# Crystals that contain titanium screened for a target mean nearest-neighbour distance

Calculations with PBEsol in VASP are used to search 11 crystals that contain titanium. The target is a mean nearest-neighbour distance of 2.4505 Å, with a tolerance of 0.0200 Å. One candidate is calculated at a time. For every candidate, the mean atomic mass is already known. The table lists it.

| candidate | structure | mean atomic mass (u) |
|---|---|---|
| Ti3AlN | Pm-3m | 36.92 |
| TiAlSi | Amm2 | 34.31 |
| ZrTiSn2O6 | R3m | 47.25 |
| TiAgSi2 | P4/nmm | 52.98 |
| La2Ti3CoO10 | I-4m2 | 40.02 |
| Ti4CrN5 | Immm | 31.35 |
| TiOs | CsCl type | 119.05 |
| TiCrCO | Cm | 31.97 |
| TiNbCo6 | P-6m2 | 61.80 |
| Ti3CrN4 | P-6m2 | 31.45 |
| Hf2Ti5N7 | C2/m | 49.60 |

Earlier results suggest a rule that holds for crystals that contain titanium. Where the mean atomic mass is higher, the mean nearest-neighbour distance is mostly larger as well. We follow this rule in choosing candidates.

A first calculation, for Ti3AlN, gives a mean nearest-neighbour distance of 2.2128 Å.

The result lies below the target. We therefore turn to a crystal with a higher mean atomic mass: TiNbCo6, at 61.80 u. Its value is 2.4375 Å.

The search is complete after two runs. This is the crystal sought.